The task is to determine the biaxial strain in the (001) plane that brings the strain normal to the plane of Cs2Nb2I3Br3 (Amm2) to 1.05 % within 0.10 %. All runs use LDA in the unnamed code. Runs are available only at the following settings: -1, -0.5, +0.5 and +1 %.

Starting at +1 %, the calculation gives -0.97 %. A crystal that is stretched in a plane usually gets thinner across it. With the value too low, this points to +0.5 % as the next setting. Result: -0.47 %. Drawing a straight line through the last two points puts the target near -1.02 %. The run at -1 %, the closest available setting, gives 1.03 %. This satisfies the tolerance, so no further runs are needed. Total: three runs.